## Matching a target mean nearest-neighbour distance within a set of crystals that contain titanium

We search 10 crystals that contain titanium for one with a mean nearest-neighbour distance of 2.5648 Å within 0.0200 Å, calculating mean nearest-neighbour distance with PBEsol in VASP 6.6.1 for one candidate at a time. Known values of mean atomic mass for all candidates are as follows.

| candidate | structure | mean atomic mass (u) |
|---|---|---|
| TiAlCo2 | P4/mmm | 48.2 |
| TiNbSi3Ge | C2 | 49.6 |
| TiTaSi | Ima2 | 85.6 |
| TiTa | P4/nmm | 114.4 |
| TiV3Co2Pd2Si4 | Pm | 53.6 |
| SrMgHfTiO6 | Pmmm | 43.4 |
| TiTa2VSi8 | Cm | 57.1 |
| TiMo3 | R-3m | 83.9 |
| TiHgO3 | Imma | 59.3 |
| TiPtSi2 | P2_1/m | 74.8 |

For crystals that contain titanium, a larger mean nearest-neighbour distance is mostly found together with a higher mean atomic mass, according to earlier results. Candidates are chosen accordingly.

1. The first candidate, TiV3Co2Pd2Si4, gives a mean nearest-neighbour distance of 2.3456 Å.
2. The result is too low. Next is a crystal with a higher mean atomic mass: TiPtSi2, with 74.8 u. It gives 2.4625 Å.
3. Assuming a straight line through the last two results, the target lies at a mean atomic mass of about 93.4 u. TiTaSi (85.6 u) is closest and yields 2.5665 Å.

With this result, the crystal matching the target of 2.5648 Å is found.